Among 13 crystals that contain copper, we look for a mean nearest-neighbour distance of 2.669 Å, within 0.030 Å. Calculations with PET-MAD-S 1.6 in UPET handle one candidate at a time. We already know the mean atomic mass of all candidates. Here it is:

<table>
<tr><th>candidate</th><th>mean atomic mass (u)</th></tr>
<tr><td>YCuTe2 (I-42d)</td><td>101.9</td></tr>
<tr><td>InCuF4 (C2/m)</td><td>42.4</td></tr>
<tr><td>CuPdSnSb (P3m1)</td><td>102.6</td></tr>
<tr><td>LiCuHBr (R3m)</td><td>37.8</td></tr>
<tr><td>Cu2Ir (CdI2 type)</td><td>106.4</td></tr>
<tr><td>Ba2CuSe3 (P-6)</td><td>95.9</td></tr>
<tr><td>MgCu2SnS4 (I-42m)</td><td>49.8</td></tr>
<tr><td>Cu2GeSe3 (Cc)</td><td>72.8</td></tr>
<tr><td>BaCu2As2 (I4/mmm)</td><td>82.9</td></tr>
<tr><td>ZnCu2PbSe2S2 (Fmm2)</td><td>77.7</td></tr>
<tr><td>InCuAg2 (P3m1)</td><td>98.5</td></tr>
<tr><td>TiTlCuN2 (P-4m2)</td><td>68.8</td></tr>
<tr><td>ZrCuPb2 (P4/nmm)</td><td>142.3</td></tr>
</table>

The choice of candidates draws on a trend seen in crystals that contain copper. There, a higher mean atomic mass mostly goes with a larger mean nearest-neighbour distance. Starting with Ba2CuSe3, we get 2.595 Å. This is below the target. A candidate with a higher mean atomic mass should help, and CuPdSnSb has one, at 102.6 u. Its result is 2.678 Å. It lies within the tolerance, so this is the crystal that was sought. The search took two runs.